**Finding the pressure that gives Sc2AlInO6 (R3) the wanted band gap**

This search concerns Sc2AlInO6 (R3). We want the pressure at which its band gap is 4.70 eV, within 0.01 eV. All runs use r2SCAN+D3(BJ)-ATM in the unnamed code. We did not relax the structures with the same method. The relaxation was done before, with r2SCAN. You can run the calculation at 0, 2, 4 and 6 GPa, but at no other setting.

Run 1 is at 2 GPa. We get 4.61 eV. Too low. With only one run, the direction is unknown. So we try 0 GPa next and get 4.53 eV.

We draw a straight line through the last two results. It meets the target at about 4.2 GPa. We run at 4 GPa, the closest setting we have, and get 4.69 eV. This is within the tolerance, so the search ends.

The table below lists all runs in the order in which they were made.

| pressure (GPa) | band gap (eV) |
|---|---|
| 2 | 4.61 |
| 0 | 4.53 |
| 4 | 4.69 |